**Search over strain along [001] under uniaxial stress for a target static permittivity of PbTiO3 (P4mm)**

Target: static permittivity of PbTiO3 (P4mm) equal to 33.87, within 0.20. The strain along [001] under uniaxial stress needed is found from PBE calculations in VASP. The available settings are limited to -1.6, -0.8, 0, +0.8 and +1.6 %.

A first run at 0 % gives 32.91. This is too low. The direction is not known from one run, so a second run is made at -1.6 %. It gives 35.21. The linear estimate is about -0.67 %. Nearest setting: -0.8 %. Result: 33.99. This falls within the tolerance, so no further settings were tried.